Aim: find the biaxial strain in the (001) plane at which Si3Ge4Sn (Cm) has a density of 4.272 g/cm³ (tolerance 0.008 g/cm³). Method: PBE, run in VASP 6.6.1. Only -0.8, 0, +0.8 and +1.6 % can be run, and nothing else is available.

First run at 0 %: 4.329 g/cm³. +1.6 % next, because the value is too high and stretching a crystal usually lowers its density. Result: 4.222 g/cm³. The last two runs, joined by a straight line, meet the target at roughly +0.85 %. Using +0.8 %, the nearest available, gives 4.274 g/cm³. Inside the tolerance, so search finished. Total: three runs.

The table below gives every run, in the order carried out.

```
strain (%)  density (g/cm³)
0                     4.329
1.6                   4.222
0.8                   4.274
```